## Searching among films that contain gallium for a wanted work function

Among 8 films that contain gallium, one with a work function of 4.558 eV is wanted. Results within 0.030 eV count as a match. The work function comes from PBE calculations in GPAW, done for one candidate after another. For each candidate, the mean nearest-neighbour distance is already known from earlier work. The table shows these values.

```json
[
  {"candidate": "GaCo(110)", "crystal structure": "–", "film": "12 Å, Ga at the surface", "mean nearest-neighbour distance (Å)": 2.46},
  {"candidate": "MnGa(110)", "crystal structure": "P4/mmm", "film": "15.3 Å", "mean nearest-neighbour distance (Å)": 2.63},
  {"candidate": "BaZn2Ga2(100)", "crystal structure": "P4/nmm", "film": "9.0 Å", "mean nearest-neighbour distance (Å)": 2.80},
  {"candidate": "Ti2GaAs3(11-20)", "crystal structure": "P-6m2", "film": "5.4 Å", "mean nearest-neighbour distance (Å)": 2.51},
  {"candidate": "GaAlSb2(010)", "crystal structure": "Cm", "film": "5.5 Å", "mean nearest-neighbour distance (Å)": 2.87},
  {"candidate": "TaGa3(100)", "crystal structure": "I4/mmm", "film": "7.7 Å", "mean nearest-neighbour distance (Å)": 2.70},
  {"candidate": "GaSn(10-10)", "crystal structure": "NiAs type", "film": "11.5 Å", "mean nearest-neighbour distance (Å)": 2.80},
  {"candidate": "CaAl2GaAs(11-20)", "crystal structure": "P3m1", "film": "6.3 Å", "mean nearest-neighbour distance (Å)": 2.68}
]
```

Among films that contain gallium, a larger mean nearest-neighbour distance mostly goes with a smaller work function. This is known from earlier results. It helps us choose the next candidate. First, BaZn2Ga2(100) is calculated. The result is 3.390 eV. The result falls short of the target. The next crystal needs a smaller mean nearest-neighbour distance. GaCo(110) fits this with 2.46 Å. Its result is 4.820 eV. Following a linear estimate, the target should lie at a mean nearest-neighbour distance of about 2.52 Å. No remaining crystal is closer to this than Ti2GaAs3(11-20), at 2.51 Å. Its result is 4.626 eV. The last result is above the target. So I looked for a larger mean nearest-neighbour distance. MnGa(110) has a mean nearest-neighbour distance of 2.63 Å and gives 4.548 eV. The target of 4.558 eV is met within the tolerance. The search over crystals took four runs.